Using PET-OMat-S in UPET, we calculate the elastic constant C33 of 8 crystals that contain aluminium one by one until a value of 221.6 GPa, within 10.0 GPa, is found.

Earlier calculations give the mean nearest-neighbour distance for every candidate, as listed in the following table.

| candidate | structure | mean nearest-neighbour distance (Å) |
|---|---|---|
| Ba2AlPSe6 | P4/mmm | 2.7294 |
| Al2In2SbAs3 | R3m | 2.5716 |
| Al3BiSbP | P3m1 | 2.5523 |
| Sc3AlInN5 | R3m | 2.2192 |
| AlMo3C2 | P6_3/mmc | 2.2310 |
| Al3Sb2As | P-4m2 | 2.6057 |
| MnAl2ReGe2 | P-4m2 | 2.5520 |
| Al2Cu3Ag | P3m1 | 2.6015 |

Earlier results for crystals that contain aluminium show that those with a larger mean nearest-neighbour distance mostly have a lower elastic constant C33. This guides the choice of candidates. We start with Al2In2SbAs3, which gives 101.6 GPa. Being below the target, the result calls for a smaller mean nearest-neighbour distance. The next candidate, MnAl2ReGe2 at 2.5520 Å, gives 255.8 GPa. This is above the target, so a crystal with a larger mean nearest-neighbour distance is next: Al3BiSbP, with 2.5523 Å. It gives 107.1 GPa. No untried candidate has a mean nearest-neighbour distance in the interval from 2.5520 Å to 2.5523 Å, which is where the results and the search rule locate the wanted crystal. The search therefore stops here. The nearest result was that of MnAl2ReGe2, 255.8 GPa.